To find the biaxial strain in the (001) plane that gives Rb2GeS3 (C2/m) a band gap of 2.175 eV (within 0.006 eV), I ran a series of AM05 calculations in SIESTA 5.4.2. The set of settings is fixed at 0, +1.5, +3 and +4.5 %, and runs outside that set are not possible.

A first run at 0 % comes out at 2.103 eV.

The first run used a setting at one end of the range, and its value came out too low. That leaves only the settings on one side, so the next run uses +3 %. It gives 2.162 eV.

The change was in the right direction, only too small. Continuing to +4.5 % gives 2.191 eV.

The search ends without a match. Settings +3 % and +4.5 % are neighbours, and their results bracket 2.175 eV, yet both fall outside the tolerance. Of the two, +3 % comes closest at 2.162 eV. Interpolating linearly between them puts the target at roughly +3.7 %.